**Finding a wanted substitution energy among lead-doped crystals**

The search covers 11 lead-doped crystals. The goal is a substitution energy of 2.2 eV within 0.1 eV, calculated for each candidate in turn with MACE-MPA-0 in MACE.

We start from known values. The next table gives the distance to the site's neighbours of each candidate from earlier work.

| candidate | crystal structure | defect | mean distance to neighbours (Å) |
|---|---|---|---|
| SiGe | P6_3mc | Pb-doped, cell of 32 atoms | 2.6140 |
| TaNbMo2P4 | Amm2 | Pb-doped, cell of 24 atoms | 2.6718 |
| Al2In3Sb4As | Cm | Pb-doped, cell of 30 atoms | 2.9223 |
| AlIn4Sb5 | Cm | Pb-doped, cell of 30 atoms | 2.9833 |
| ScTaMo4 | F-43m | Pb-doped, cell of 24 atoms | 3.1776 |
| Al3AsP2 | Imm2 | Pb-doped, cell of 30 atoms | 2.6767 |
| KY2CuS4 | Cmcm | Pb-doped, cell of 32 atoms | 2.7217 |
| TaVC2 | R-3m | Pb-doped, cell of 28 atoms | 2.3496 |
| ScGa2InO6 | R3 | Pb-doped, cell of 40 atoms | 2.2442 |
| Ga4InCu3O8 | Pmm2 | Pb-doped, cell of 32 atoms | 2.2682 |
| Ti2AlN | P6_3/mmc | Pb-doped, cell of 32 atoms | 2.9518 |

Past results for lead-doped crystals guide the search. In these crystals a larger distance to the site's neighbours mostly means a lower substitution energy.

1. You start with Pb-doped Al2In3Sb4As, which gives 0.7 eV.
2. That is too low, so the next candidate has a smaller distance to the site's neighbours: Pb-doped Al3AsP2, with 2.6767 Å. It gives 2.2 eV.

That matches the target of 2.2 eV, and the search ends after two runs.